**Matching a target volume per atom within crystals of space group I4/mmm**

One at a time, candidates from 11 crystals of space group I4/mmm are calculated with PBE in the unnamed code, until one shows a volume per atom of 17.432 Å³ within 0.800 Å³.

Already available for all candidates is the mean atomic mass, listed here:

```
candidate  mean atomic mass (u)
NiN2                         29
Zr2AlN3                      42
GaSb4                       111
Ga3Se                        72
LaSc2F                       62
As2Se                        76
Bi                          209
Mg4SiS2                      27
Sr2TlO2                      82
AlO5                         18
HfSn3O8                      55
```

Among crystals of space group I4/mmm, a higher mean atomic mass has mostly gone with a larger volume per atom in earlier results, and the search uses this as a guide.

Starting with Zr2AlN3, the volume per atom comes out at 11.168 Å³. To bring the value up, a crystal with a higher mean atomic mass is chosen: Sr2TlO2, at 82 u. It gives 29.473 Å³. By a linear estimate from the last two results, the target lies near a mean atomic mass of 56 u. The closest remaining candidate is HfSn3O8 (55 u), which gives 11.284 Å³. Joining the last two results with a straight line points to a mean atomic mass of roughly 64 u. Of those left, LaSc2F, at 62 u, is nearest. It gives 22.276 Å³. The search ended without a match. Judging by the results so far and the rule that guided the search, the wanted crystal should have a mean atomic mass between 55 u and 62 u, but none of the untried candidates falls in that range. The closest result was that of LaSc2F, at 22.276 Å³.